At what pressure does the change in volume per atom of Mo (bcc) reach -0.8 %, within 0.1 %? Calculations with PBE in CP2K answer this question. Runs are possible at 2, 4, 6 and 8 GPa and at no other setting.

Starting at 6 GPa, we obtain -2.2 %. The result lies below the target. A single run cannot reveal the trend, so the next run is at 2 GPa. The value there is -0.8 %. The tolerance is satisfied. The search therefore ends.